## Finding the share of B replaced by C that gives VWB2 (Amm2) the density of states near the Fermi level we want

Which share of B replaced by C gives VWB2 (Amm2) a density of states near the Fermi level of 0.470 states/eV per atom, to within 0.002 states/eV per atom? We find out by calculating with r2SCAN in GPAW. Here the calculations cover 0, 25, 50, 75 and 100 % and no other settings.

We start at 25 % and get 0.447 states/eV per atom. We're below the target, but with a single run we can't tell which direction helps. So we run at 50 % and get 0.465 states/eV per atom. That step goes the right way but not far enough, so we push on to 100 %, which gives 0.547 states/eV per atom. The results at 50 % and 100 % lie on either side of the target, so we pick 75 % in between and get 0.470 states/eV per atom. Close enough: the result sits within the tolerance, so the search ends here.